# Searching among crystals that contain bismuth for a target maximum zone-centre phonon frequency without LO shift

Among 16 crystals that contain bismuth, a crystal is sought with a maximum zone-centre phonon frequency without LO shift of 299.32 cm⁻¹, within a tolerance of 20.00 cm⁻¹. The maximum zone-centre phonon frequency without LO shift of each candidate is calculated in turn with PBEsol, using the unnamed code. The volume per atom of each candidate is known from earlier calculations and is listed below.

| candidate | structure | volume per atom (Å³) |
|---|---|---|
| In2AuBiSe2 | I-4m2 | 30.47 |
| InBiS3 | R3c | 24.46 |
| CdSiBi2 | I-42d | 33.00 |
| BiVO4 | Cmmm | 12.66 |
| TiAlBi2O6 | P4/mmm | 11.37 |
| GaIn3BiAs3 | Amm2 | 29.07 |
| CaZnBiF | P4/nmm | 20.38 |
| KBiF4 | Cmmm | 20.37 |
| PtBi2 | Pa-3 | 25.31 |
| CdGeBiP | R3m | 24.71 |
| NaZr2BiO6 | R3 | 13.50 |
| Bi4TeSO4 | Cmmm | 18.73 |
| TaPb2BiO6 | P4/mmm | 15.00 |
| LaAl2BiO6 | P-3m1 | 13.10 |
| Al2In2BiP3 | Amm2 | 25.38 |
| TiBiO3 | cubic perovskite | 12.05 |

Among crystals that contain bismuth, a larger volume per atom has in earlier results mostly gone together with a lower maximum zone-centre phonon frequency without LO shift. The search draws on this tendency.

The first calculation, for PtBi2, gives a maximum zone-centre phonon frequency without LO shift of 144.69 cm⁻¹.

Since the value falls short of the target, the next candidate should have a smaller volume per atom. The choice falls on KBiF4 (20.37 Å³), which gives 441.10 cm⁻¹.

A straight line through the preceding two results meets the target at a volume per atom of approximately 22.73 Å³. The candidate closest to this is InBiS3, with 24.46 Å³, and it yields 302.05 cm⁻¹.

This crystal thus satisfies the criterion, and the search ends here.